# Identification of a crystal with a given work function among films that contain tantalum

This section searches 10 films that contain tantalum for a work function of 3.928 eV within 0.030 eV, calculating one candidate at a time with PBEsol in CP2K. Earlier calculations provide the mean nearest-neighbour distance for all candidates. These values are collected below.

| candidate | crystal structure | film | mean nearest-neighbour distance (Å) |
|---|---|---|---|
| TaWGe4(0001) | – | 9 Å, W at the surface | 2.59 |
| TaAlRu2(110) | P4/mmm | 8.7 Å | 2.59 |
| TaVRu2(110) | P4/mmm | 10.3 Å | 2.56 |
| TiTaSi(001) | – | 7 Å, Ta at the surface | 2.58 |
| TaV2B3(001) | – | 9 Å, Ta at the surface | 2.00 |
| TiTaSi2(010) | – | 8 Å, Ta at the surface | 2.62 |
| TaV4(110) | – | 8 Å, V at the surface | 2.39 |
| TaW(010) | Cmme | 9.2 Å | 2.72 |
| Ta2NbC3(001) | Immm | 4.8 Å | 2.17 |
| TaNbV3(110) | – | 8 Å, Nb at the surface | 2.50 |

In earlier results for films that contain tantalum, the mean nearest-neighbour distance and the work function mostly rise together, a larger mean nearest-neighbour distance corresponding to a larger work function. This trend directs the search. TaAlRu2(110) is calculated first and gives 4.928 eV. Too high a result calls for a smaller mean nearest-neighbour distance. The candidate TaV2B3(001), at 2.00 Å, gives 3.947 eV. The crystal sought has thereby been found, after two runs in total.